## Finding the strain along [111] under uniaxial stress that gives Si (diamond) a chosen uniaxial stress

The question is this. At what strain along [111] under uniaxial stress does the uniaxial stress of Si (diamond) reach 2.8 GPa, within 0.3 GPa? We answer it with PBE calculations in VASP 6.6.1. The available settings are -1.6, -0.8, +0.8 and +1.6 %. No others can be run.

To begin, we take −1.6 %. This yields −2.8 GPa. So far the value is too low. Since more stretching needs more tensile stress, the search moves to +0.8 %. The result is 1.4 GPa. On a straight line through the last two results, the target lies at about +1.60 %. At +1.6 %, the nearest available setting, we get 2.8 GPa. This meets the target of 2.8 GPa. We stop here.